Among 13 crystals of space group Cm, we want the one whose Young's modulus lies within 8 GPa of 224 GPa. We calculate the Young's modulus for one candidate at a time with PET-OMAD-S, using UPET 0.3.1. The table below lists the mean nearest-neighbour distance of each candidate, taken from earlier calculations.

| candidate | mean nearest-neighbour distance (Å) |
|---|---|
| Pb4IBr7 | 3.022 |
| Al2Ga3BP6 | 2.190 |
| Mg4Zn2Te3S3 | 2.466 |
| TaNbAs2 | 2.595 |
| HfTa2Nb2C5 | 2.215 |
| Al5GaIn2As6N2 | 2.206 |
| ZnCdHgSe3 | 2.509 |
| AlGa2In2P5 | 2.392 |
| Ga3In3Sb5As | 2.631 |
| Y2AlGa3N6 | 1.974 |
| AlIn2As2N | 2.184 |
| Si2GeSn3C6 | 1.964 |
| Al3Ga3Sb5P | 2.555 |

Among crystals of space group Cm, a larger mean nearest-neighbour distance has mostly gone with a lower Young's modulus in earlier results, and this guides which candidate to try next.

Starting with Al2Ga3BP6, we obtain 130 GPa. Since the value is too low, the next choice is Si2GeSn3C6, whose mean nearest-neighbour distance of 1.964 Å is smaller. It yields 254 GPa. A straight line through the last two results suggests a mean nearest-neighbour distance near 2.019 Å. Y2AlGa3N6, at 1.974 Å, is the nearest remaining candidate and yields 157 GPa. Based on the results so far and the rule used to guide the search, the crystal we want should have a mean nearest-neighbour distance between 1.964 Å and 1.974 Å. None of the remaining untried candidates falls in that range. The closest result was that of Si2GeSn3C6, at 254 GPa.